### Search among crystals that contain lutetium for a target minimum direct gap

Question: which of 9 crystals that contain lutetium has a minimum direct gap of 4.088 eV, within 0.090 eV? The minimum direct gap is calculated with revPBE in GPAW, one candidate at a time. Relaxation of the structures was done earlier, with PBEsol. The mean atomic mass of each candidate is already known:

| candidate | structure | mean atomic mass (u) |
|---|---|---|
| LuIn2BiO6 | P-3m1 | 70.96 |
| LuCuPI | P3m1 | 99.10 |
| LuScGa2O6 | P-3m1 | 45.54 |
| LuCuAsI | P3m1 | 110.08 |
| LuYAl2O6 | P-3m1 | 41.38 |
| LuCuIN | P3m1 | 94.86 |
| LuGa2BiO6 | P-3m1 | 61.94 |
| LuGa2InO6 | P-3m1 | 52.52 |
| LuYAl2O6 | P4/mmm | 41.38 |

For crystals that contain lutetium, earlier results indicate that the minimum direct gap is mostly smaller where the mean atomic mass is higher. The search uses this to decide which candidate to try. LuIn2BiO6 is calculated first. It gives 2.060 eV. This is too low. The next candidate is LuYAl2O6 (P-3m1), whose mean atomic mass is lower, at 41.38 u. It gives 4.084 eV. This is the one that was looked for, with the target of 4.088 eV met.